# Screening crystals of four elements for a chosen minimum optical phonon frequency

The task is to find which of 13 crystals of four elements reaches a minimum optical phonon frequency of 148 cm⁻¹ ±4 cm⁻¹. Candidates are run one by one with PET-OMat-S in UPET 0.3.1. The bulk modulus of every candidate is already known from previous calculations:

| candidate | structure | bulk modulus (GPa) |
|---|---|---|
| Al2GaSb2As | Imm2 | 50.9 |
| MgW2P2O10 | P1 | 81.5 |
| Li2Zn2AsP | R3m | 59.0 |
| HfTi5C3N3 | Pm | 251.9 |
| Y3Ti3Al2C2 | P4mm | 94.9 |
| Ga2In2BiAs3 | P3m1 | 43.0 |
| Zn2Sn2As3P | C2 | 54.8 |
| Co2NiPtSi8 | R3m | 145.5 |
| Hf3Ti2CrN6 | Pm | 237.8 |
| ZnBeGe2N4 | I-4 | 172.8 |
| ZrCrCN | R3m | 231.5 |
| Ni5Pd3Si2Ge2 | P3m1 | 127.7 |
| MgSnTeSe | R3m | 40.1 |

Among crystals of four elements, those with a higher bulk modulus have mostly had a higher minimum optical phonon frequency in earlier results. That guides which candidate to try. Starting with Hf3Ti2CrN6: 98 cm⁻¹. As the value fell short of the target, HfTi5C3N3, whose bulk modulus is higher at 251.9 GPa, was calculated next and gave 149 cm⁻¹. This crystal fits, so the search stops.